Our target is a density of 8.047 g/cm³ for WMoTe2SeS (P3m1), with a tolerance of 0.008 g/cm³. The quantity to vary is the strain along [11-20] under uniaxial stress. Calculations are done with rev-vdW-DF2 in VASP. The allowed settings are -1.6, -0.8, 0, +0.8 and +1.6 %, and no others.

A first calculation at 0 % yields 8.129 g/cm³.

We have a value that is too high. It is known that stretching a crystal usually lowers its density. That points the search toward +1.6 %. With +1.6 % we obtain 8.051 g/cm³. This is within the tolerance. The search ends here.